For Ga3AlAs4 (P3m1), the maximum zone-centre phonon frequency without LO shift depends on strain along [0001] under uniaxial stress. Which value gives 320.9 cm⁻¹, within 1.0 cm⁻¹? GFN1-xTB calculations in tblite decide. For this search, the available settings are 0, +1.2, +2.4 and +3.6 %. Values in between cannot be calculated.

The first run, at +2.4 %, gives 311.8 cm⁻¹.

That is too low. One run does not show which way to go. So a second run follows at +1.2 %. It gives 320.3 cm⁻¹. It meets the tolerance. In total the search took two runs.